LaPt2B (P6_222): reaching a target volume per atom by varying the biaxial strain in the (0001) plane

The volume per atom of LaPt2B (P6_222) depends on the biaxial strain in the (0001) plane. Which biaxial strain in the (0001) plane gives 17.57 Å³, within 0.02 Å³? PET-OMAD-S calculations in UPET are used to find out. Runs are available only at 0, +1.5, +3 and +4.5 %.

The search starts at 0 %. The result is 17.27 Å³.

Current value: too low. It is known that stretching a crystal usually gives it more volume. That points to +1.5 %, which gives 17.43 Å³.

A straight line through the last two runs reaches the target at about +2.8 %. The nearest setting available is +3 %. It gives 17.58 Å³.

This is within the tolerance. The search ends.